### Screening crystals of four elements by minimum direct gap

The task is to find, among 14 crystals of four elements, one with a minimum direct gap of 0.998 eV within 0.100 eV. Candidates are calculated one after another using PBE in VASP 6.6.1.

The following table gives the mean nearest-neighbour distance for each candidate, as found in earlier calculations.

| candidate | structure | mean nearest-neighbour distance (Å) |
|---|---|---|
| Cs2InAuBr6 | I4/mmm | 2.8747 |
| NbAlSn2O6 | P4/mmm | 2.0839 |
| Sr7CaTi8O24 | Pm-3m | 2.1279 |
| LaYNb2O8 | C2 | 1.9698 |
| Y2Hf2InN5 | R-3m | 2.3505 |
| ZnCdSeS | Pm | 2.4574 |
| Ca2ZrTiO6 | I4/m | 2.0798 |
| Sc2AlBN4 | Cm | 1.7663 |
| Rb2CaSnBr6 | P4/mmm | 3.1216 |
| NbCu3Se2S2 | Cmm2 | 2.3662 |
| TiPbSO2 | P4/mmm | 2.2510 |
| K2Si2Pb2O7 | P-3 | 1.9259 |
| MgZn4SeS4 | R3m | 2.3871 |
| Cd2Pb8Te5S5 | Cm | 2.8706 |

In earlier results for crystals of four elements, crystals with a larger mean nearest-neighbour distance have usually had a smaller minimum direct gap. The search makes use of this trend.

Our first candidate, K2Si2Pb2O7, gives 3.293 eV.

The value lies above the target, and the next choice is therefore Cd2Pb8Te5S5, with a larger mean nearest-neighbour distance of 2.8706 Å. Its result is 0.969 eV.

Cd2Pb8Te5S5 gives 0.969 eV, which meets the target of 0.998 eV. That completes the search after two runs.